Finding the biaxial strain in the (0001) plane that gives CdS (wurtzite) a chosen mean nearest-neighbour distance

We want to know at which biaxial strain in the (0001) plane the mean nearest-neighbour distance of CdS (wurtzite) reaches 2.5614 Å, within 0.0010 Å. We answer this with PBE calculations in Quantum ESPRESSO. Runs are available at -1.5, -0.75, 0, +0.75 and +1.5 % and at no other settings.

A first calculation at 0 % returns 2.5695 Å. The value obtained so far is too high. Since stretching a crystal usually moves its atoms apart, the next run uses −1.5 %, which gives 2.5536 Å.

Fitting a straight line through the last two runs, we expect the target near −0.76 %. The closest setting available is −0.75 %, and there the result is 2.5613 Å. That is within the tolerance, and the search stops here, after three runs in total.

The table below lists every run described above, in the order in which it was made.

| strain (%) | mean nearest-neighbour distance (Å) |
|---|---|
| 0 | 2.5695 |
| −1.5 | 2.5536 |
| −0.75 | 2.5613 |